**Screening crystals that contain copper by formation energy**

We search 11 crystals that contain copper for a formation energy of -1.515 eV/atom, within 0.080 eV/atom. Each candidate is calculated in turn with LDA in Quantum ESPRESSO. For each candidate, the mean atomic mass is known in advance. The values are:

```json
[
  {"candidate": "InCuAg", "structure": "P3m1", "mean atomic mass (u)": 95.41},
  {"candidate": "ZnCu3", "structure": "R-3m", "mean atomic mass (u)": 64.00},
  {"candidate": "Al3Cu5", "structure": "Cmmm", "mean atomic mass (u)": 49.83},
  {"candidate": "TiAlCuIr", "structure": "F-43m", "mean atomic mass (u)": 82.65},
  {"candidate": "CdCuF4", "structure": "P4/mmm", "mean atomic mass (u)": 41.99},
  {"candidate": "Ba2CuBrO2", "structure": "R-3m", "mean atomic mass (u)": 75.02},
  {"candidate": "Cu3Ir", "structure": "Cu3Au type", "mean atomic mass (u)": 95.71},
  {"candidate": "NbCu2Ir", "structure": "P4/mmm", "mean atomic mass (u)": 103.05},
  {"candidate": "TiCu", "structure": "CsCl type", "mean atomic mass (u)": 55.71},
  {"candidate": "Cu2IBr3", "structure": "P-6m2", "mean atomic mass (u)": 82.28},
  {"candidate": "AlCu2Ru", "structure": "Heusler", "mean atomic mass (u)": 63.79}
]
```

Earlier data on crystals that contain copper show a trend. A higher mean atomic mass mostly comes with a higher formation energy.

First candidate: ZnCu3. Result: -0.030 eV/atom. Too high. Next is CdCuF4, whose mean atomic mass is lower at 41.99 u. The result is -1.822 eV/atom. Drawing a straight line through the last two results gives a mean atomic mass near 45.76 u. Next is Al3Cu5, with 49.83 u. It gives -0.219 eV/atom. The search ends without a match. Based on the results so far and the search rule, the wanted crystal should have a mean atomic mass between 41.99 u and 49.83 u. No untried candidate falls in that range. The closest result was for CdCuF4, at -1.822 eV/atom.